The search varies the biaxial strain in the (010) plane until the volume per atom of AlGaSbP (Pmm2) matches 24.7 Å³ within 0.1 Å³, using PBEsol in VASP. Only the settings -2, -1, 0, +1 and +2 % are available for this search.

The first run, at 0 %, gives 24.3 Å³. So far the result is too low, and stretching a crystal usually gives it more volume. The next run therefore uses +2 % and yields 25.0 Å³.

The last two runs, joined by a straight line, point to about +1.1 %. The search takes +1 %, the nearest available, and obtains 24.7 Å³. The value falls within the tolerance of the target, which ends the search.